We look for a crystal with an ionisation energy of 7.399 eV, allowing 0.090 eV, among 14 films with (100) faces. One candidate at a time is calculated with PBEsol in GPAW. Before these calculations, the structures had been relaxed with another method, r2SCAN.

Previous calculations provide the band gap of each candidate. They are listed in the table below.

```
candidate	crystal structure	film	band gap (eV)
Cd3Se2S(100)	Imm2	6.5 Å	1.6
B3P2N(100)	Imm2	6.0 Å	0.9
SnSiO4(100)	P-42_1m	9.1 Å	1.9
RbKS3(100)	Cmc2_1	11.0 Å	1.3
Ga2InAs2P(100)	Imm2	8.1 Å	1.2
InTlS2(100)	I4/mcm	11.6 Å	1.0
CaSO4(100)	Cmcm	10.5 Å	5.6
Cd3SeS2(100)	Imm2	4.2 Å	2.2
In2AsN(100)	Pmn2_1	5.8 Å	0.6
LaLuO3(100)	P2_1/m	11.9 Å	3.3
GaAlAs2(100)	Pmn2_1	8.0 Å	1.1
Li2GeO3(100)	Cmc2_1	4.8 Å	3.8
Ga2O3(100)	C2/m	17.9 Å	2.1
CdSeO4(100)	Pmn2_1	6.6 Å	2.4
```

For films with (100) faces, previous results suggest a simple guide: where the band gap is larger, the ionisation energy is mostly higher as well. The candidates are picked with this in mind.

The search starts with RbKS3(100), which gives 4.561 eV. Since the result lies below the target, we turn to a crystal with a larger band gap. This is CaSO4(100), at 5.6 eV, and it gives 7.348 eV. With this result the search is complete, and this is the crystal that was looked for.